**Picking one of the crystals of space group Cm by its band gap**

We want to find, among 11 crystals of space group Cm, one whose band gap is 2.01 eV to within 0.08 eV. Each candidate is calculated in turn with PBE in GPAW 26.7.0. The crystal structures used here had been relaxed beforehand with r2SCAN. Below, each candidate is shown with its mean atomic mass, known beforehand.

\begin{tabular}{lr}
\hline
candidate & mean atomic mass (u) \\
\hline
TaWSi3Ge & 86.9 \\
Mg4TeSeS2 & 46.0 \\
GaAlAs2 & 61.6 \\
Al2InAsP2 & 50.9 \\
GaAlP2 & 39.7 \\
Cd6TeSe5 & 99.7 \\
Al2Ga3Sb4As & 82.5 \\
Hg7Te5SeS & 153.8 \\
TaNb5Bi6 & 158.3 \\
Mg3ZnSeS3 & 39.2 \\
GaAlSb2 & 85.1 \\
\hline
\end{tabular}

To pick candidates, we rely on what earlier results for crystals of space group Cm show: those with a higher mean atomic mass mostly have a smaller band gap.

The first candidate is Al2Ga3Sb4As, and its band gap comes out as 0.57 eV.

Because the result is too low, we choose Mg3ZnSeS3 next, whose mean atomic mass of 39.2 u is lower. Its value is 2.57 eV.

The linear estimate from the last two results is a mean atomic mass of about 51.3 u, so we take Al2InAsP2, whose mean atomic mass of 50.9 u is nearest among those left. It gives 1.54 eV.

From a straight line through the previous two points, the target should correspond to a mean atomic mass near 45.6 u. Mg4TeSeS2, with 46.0 u, is the closest candidate left and comes out at 1.99 eV.

This is the crystal we were looking for, so the search ends here, after four runs.